To find the biaxial strain in the (0001) plane at which the strain normal to the plane of K5CuSe3 (P-62m) is 0.09 %, within 0.01 %, I ran a series of calculations with PBEsol in VASP. Runs are possible only at -1.5, -0.75, +0.75 and +1.5 %, so that is the set of settings to choose from.

To begin with I tried +0.75 %, which gave -0.04 %. The value so far was too low, and since a crystal that is stretched in a plane usually gets thinner across it, the next setting had to lie on the side that corrects this. I chose -0.75 %, which gave 0.04 %. A linear estimate from the last two runs gives roughly -1.69 %, and since -1.5 % is the nearest available setting, I ran that and obtained 0.10 %. Since this lies within the tolerance, the search was complete after three runs.